## Finding a crystal with a chosen density among crystals that contain oxygen

We have 14 crystals that contain oxygen and want one with a density of 4.8 g/cm³, give or take 0.2 g/cm³. The density is calculated with MACE-MPA-0+D3(BJ), using MACE, for one crystal at a time.

To guide the search we use the mean atomic mass, already known for each candidate and listed below.

```
candidate,mean atomic mass (u)
As4S3O3 (C2),44.4
CsCdAs3O6 (R3),51.5
MgSnO2 (P2_1/m),43.8
Sc2CdSnO6 (P-6m2),41.7
ZrHfO4 (I4_1/a),55.6
HfSi2SnO8 (I-4m2),40.1
Rb2Se2SN2O3 (Pm),43.7
CaH2O2 (P-3m1),14.8
Cd2SiSnO6 (R3),46.8
Ce2AlGaO6 (R-3),47.3
LaGaO3 (Imma),51.3
Sr2NiTeO6 (Immm),45.8
MgAlInO4 (R3m),32.9
Ba4Hf2TiSnO12 (I4/mmm),63.2
```

For crystals that contain oxygen, earlier results give a useful rule: the mean atomic mass and the density mostly rise together, so a higher mean atomic mass points to a higher density. We let this guide the search.

We begin with Cd2SiSnO6, which gives 6.6 g/cm³. The result is above the target, so the next candidate should have a lower mean atomic mass. We take MgAlInO4, whose mean atomic mass is 32.9 u, and get 4.8 g/cm³. This result agrees with 4.8 g/cm³ within the tolerance, and the search ends with this crystal after two runs.